10 crystals that contain ruthenium. Looking for a volume per atom of 11.30 Å³ (within 0.20 Å³). One calculation per candidate, vdW-DF-cx in SIESTA 5.4.2.

Known mean atomic mass for each candidate:

| candidate | structure | mean atomic mass (u) |
|---|---|---|
| PdRuO2 | R-3m | 59.87 |
| KScRu2O6 | P4/mmm | 38.22 |
| TaRuWMo | F-43m | 140.45 |
| CrRuO3 | R3c | 40.21 |
| AlRu | CsCl type | 64.03 |
| Al3NiIrRu | P3m1 | 72.15 |
| NiRuSn8 | I-4c2 | 110.94 |
| FeRuBi2O6 | C2/m | 67.09 |
| Ru4Ge3Sn | R3 | 92.61 |
| Ni2Ru3 | P4/mmm | 84.12 |

For crystals that contain ruthenium, a higher mean atomic mass mostly goes with a larger volume per atom. That is from earlier results. We use it to pick the next candidate. Started with Ni2Ru3. Got 12.35 Å³. Too high. Next comes FeRuBi2O6, whose mean atomic mass is lower at 67.09 u. Its result is 12.17 Å³. The value is too high. With a lower mean atomic mass of 59.87 u, PdRuO2 is next and gives 11.30 Å³. The crystal we looked for is found. The search ends.